Search over pressure for Sn2TeS (P4/mmm). Goal: mean nearest-neighbour distance = 3.091 Å within 0.002 Å. Runs: RPBE, VASP. Runs are available only at 0, 0.5, 1 and 2 GPa.

First run at 0 GPa gives 3.110 Å. 1 GPa was chosen next because pressure usually brings the atoms closer together and the value so far is too high. It gives 3.086 Å.

The results at 0 GPa and 1 GPa enclose the target, so 0.5 GPa is next. Result: 3.098 Å. The two neighbouring settings 0.5 GPa and 1 GPa bracket the target of 3.091 Å, yet both results are outside the tolerance, so the search stops here. Nearest result: 3.086 Å, for 1 GPa. Linear estimate of where the target would be reached: 0.79 GPa.

All runs described above, in the order they were made:

```
pressure (GPa)	mean nearest-neighbour distance (Å)
0	3.110
1	3.086
0.5	3.098
```